### Target birefringence for ZrO2 (P4_2/nmc): search over share of Zr replaced by Hf

For ZrO2 (P4_2/nmc), the share of Zr replaced by Hf giving a birefringence of -0.1302 within 0.0020 is located by calculations with PBE in VASP. Calculations are available only at the following settings: 0, 25, 50, 75 and 100 %.

The first run, at 100 %, gives -0.1209. The first run used the extreme setting at one end of the available range, and its value was already too high. Only settings on one side of it could therefore bring the value down, and the next run used 75 %, which gave -0.1292. The deviation from the target is within the tolerance. The search therefore ends.